We are looking for a crystal with a longitudinal speed of sound of 6.1 km/s, within 0.2 km/s, among 14 crystals of space group C222. The longitudinal speed of sound of each candidate is calculated with PET-OMat-S in UPET, one by one.

The table below collects the mean nearest-neighbour distance of each candidate, taken from earlier calculations.

| candidate | mean nearest-neighbour distance (Å) |
|---|---|
| Si11Ge | 2.48 |
| ZrTaV2Si8 | 2.54 |
| Zr3TiSi4Ge4 | 2.67 |
| ZrTaW2Si8 | 2.55 |
| ZrTiNb2Si8 | 2.57 |
| TaVSi4 | 2.53 |
| Ti2NbGe6 | 2.67 |
| ZnBeCd3Te4Se | 2.61 |
| WMo2Si6 | 2.56 |
| CuAuSn8 | 2.82 |
| NiCuSn8 | 2.75 |
| TaNb3Si8 | 2.57 |
| TiVW2N2 | 2.05 |
| Ti2NbVO8 | 1.97 |

Past results for crystals of space group C222 point the way, since a larger mean nearest-neighbour distance in these crystals has mostly come with a lower longitudinal speed of sound.

First up is ZrTaV2Si8, and its longitudinal speed of sound is 7.3 km/s. That is too high, so the next pick has a larger mean nearest-neighbour distance: Zr3TiSi4Ge4, at 2.67 Å. It gives 6.2 km/s. With this result, the search is over: this is the crystal we wanted, found after two runs.